The band gap of MnCuO2 (P-1) depends on the strain along [100] under uniaxial stress. The aim is a value of 0.994 eV, within 0.004 eV. The runs use PBEsol+U in SIESTA. The crystal structures had been relaxed with r2SCAN before these calculations. Calculations are available only at -1, -0.5, 0, +0.5 and +1 %.

At +0.5 %, the first run gives 1.018 eV. The result is too high. A single run cannot show the direction. The next run is at +1 %, and it gives 0.995 eV. This value is close enough to the target. The search is complete.